The share of Sc replaced by Ga is sought at which ScN (zinc blende) has a lattice parameter a of 4.5987 Å within 0.0200 Å. Each run is an r2SCAN calculation in VASP. Runs can be performed at 0, 25, 62.5, 75 and 100 % and at no other setting.

First run: 0 %, with 4.8842 Å. With the first run at an extreme setting giving too high a value, the search can continue on one side only. It continues with 62.5 %, which gives 4.6536 Å. By a straight line through the last two results, the target lies at about 77 %. Run at the nearest setting, 75 %: 4.6030 Å. This meets the target within the tolerance, and no further runs are needed.